Which of 10 crystals of three elements has a minimum direct gap of 3.736 eV, within 0.100 eV? I calculate the minimum direct gap one candidate at a time with G0W0@PBE in VASP. Structures had been relaxed with r2SCAN+rVV10 prior to these runs.

The mean atomic mass is already known for each candidate, as listed below.

| candidate | structure | mean atomic mass (u) |
|---|---|---|
| PbICl | Pnma | 123 |
| SiSnC2 | P-6m2 | 43 |
| AlB2N3 | Fmm2 | 15 |
| GeSn3Se4 | Pm | 93 |
| Pb2SeS | P4/nmm | 131 |
| Mo2TeS3 | P3m1 | 69 |
| WTeSe | P6_3mc | 130 |
| Sn2OF2 | C2/m | 58 |
| Ge3PbSe4 | Pm | 93 |
| GaBN2 | Pmm2 | 27 |

Guide for the choice: in earlier results for crystals of three elements, crystals with a higher mean atomic mass have mostly had a smaller minimum direct gap.

1. I start with GeSn3Se4, which gives 1.237 eV.
2. That is too low, so I turn to a crystal with a lower mean atomic mass: GaBN2, at 27 u. It gives 3.740 eV.

That puts it within the tolerance of the target, so this is the crystal sought, found after two runs.